## Finding the biaxial strain in the (001) plane that gives BAs (zinc blende) a chosen lattice thermal conductivity at 300 K

Calculations with PBEsol in VASP 6.6.1 are used to find the biaxial strain in the (001) plane at which the lattice thermal conductivity at 300 K of BAs (zinc blende) comes to 1159 W/(m K), within 8 W/(m K). Only the settings -1.5, 0, +1.5 and +3 % are available for runs.

The first run, at 0 %, gives 1222 W/(m K). With the result too high and only one point so far, a second run at +1.5 % is needed. It yields 1154 W/(m K). The target, 1159 W/(m K), is reached within the tolerance, so the search ends. An interpolation between the runs places the exact value of 1159 W/(m K) at about +1.39 %.